Choice of the biaxial strain in the (0001) plane for a given density of ZrTiN2 (R-3m)

Calculations with PBEsol in VASP are used to find at which biaxial strain in the (0001) plane the density of ZrTiN2 (R-3m) comes to 6.697 g/cm³, within 0.020 g/cm³. The choice of setting is limited to -1.5, 0, +1.5 and +3 %.

We start at 0 %. The result is 6.565 g/cm³. So far the value is too low. We know that stretching a crystal usually lowers its density. The search therefore moves to −1.5 % and obtains 6.686 g/cm³. The value 6.686 g/cm³ at −1.5 % meets the target of 6.697 g/cm³. This took two runs.